Exercise: at which share of Ag replaced by Li does the volume per atom of AgI (wurtzite) reach 32.038 Å³, within 0.090 Å³? Calculations with PBEsol in VASP 6.6.1 answer this. Runs are possible only at 0, 16.7, 66.7, 83.3 and 100 %.

A first run at 16.7 % yields 33.214 Å³. This is too high, and one run cannot show which way to go, so a second run is made at 66.7 %. It gives 32.296 Å³.

Drawing a straight line through the last two points puts the target near 81 %. We run the nearest setting, 83.3 %, and get 32.038 Å³. This matches 32.038 Å³ within the tolerance, which ends the search.